For HfB2 (P6/mmm), we search for the share of Hf replaced by Zr that yields a Young's modulus of 558.0 GPa, allowing a deviation of 2.0 GPa. Each trial is a calculation with PBEsol in VASP. In answering it, we can draw only on calculations at 0, 33.3, 66.7 and 100 %, the settings at which runs are possible.

The first run, at 0 %, gives 577.2 GPa.

An extreme setting was used for the first run, and the value it produced is too high. This leaves settings on one side only, and the natural next step is 66.7 %. That run gives 556.8 GPa.

This meets the target of 558.0 GPa within the tolerance, and so the search is finished.

If we interpolate between the calculated points, the value of exactly 558.0 GPa corresponds to roughly 62.8 %.